# YTe (WC type): steering its Fermi velocity with the biaxial strain in the (0001) plane

We look for the biaxial strain in the (0001) plane that gives YTe (WC type) a Fermi velocity of 2.58 ×10⁵ m/s, within 0.01 ×10⁵ m/s, using PBE calculations in VASP. The available runs cover 0, +0.75, +1.5 and +2.25 % and nothing in between.

We start at 0 % and obtain 2.67 ×10⁵ m/s. The search began at one boundary of the settings, where the value proved too high. Moving to the only side left, it tries +0.75 % and finds 2.63 ×10⁵ m/s.

A straight line through the last two runs reaches the target at about +1.69 %. The nearest available setting is +1.5 %, which gives 2.61 ×10⁵ m/s. Treating the change between the last two runs as linear, we expect the target near +2.62 %. The run at +2.25 %, the nearest available, gives 2.58 ×10⁵ m/s. The value meets the target of 2.58 ×10⁵ m/s within the tolerance. The search is complete after four runs.